Which of 9 crystals that contain tin has a mean nearest-neighbour distance of 2.03 Å, within 0.03 Å? We calculated the mean nearest-neighbour distance for one candidate at a time with MACE-MPA-0 in MACE.

Known values of the mean atomic mass for the candidates are as follows.

```
candidate    structure  mean atomic mass (u)
Sr2Zr3SnO9      P4/mmm                    47
Sn2SeS3           Imm2                    69
BaSn2PbO6         I4mm                    68
Ti4Zn3SnO12       Im-3                    35
ZnCdSn2Sb4       I-42m                   113
NiSnBi2O6           Cm                    69
ZnSnO3            Ibam                    46
Ti12In2TlSn      P-6m2                    70
MnSn2             Fddd                    97
```

The choice is guided by earlier results for crystals that contain tin: in these, a higher mean atomic mass usually comes with a larger mean nearest-neighbour distance.

Starting with Ti12In2TlSn, we obtain 2.91 Å. That is too high, so next is a crystal with a lower mean atomic mass: Ti4Zn3SnO12, at 35 u. It gives 2.03 Å. The search ends with Ti4Zn3SnO12, which gives 2.03 Å, after two runs in all.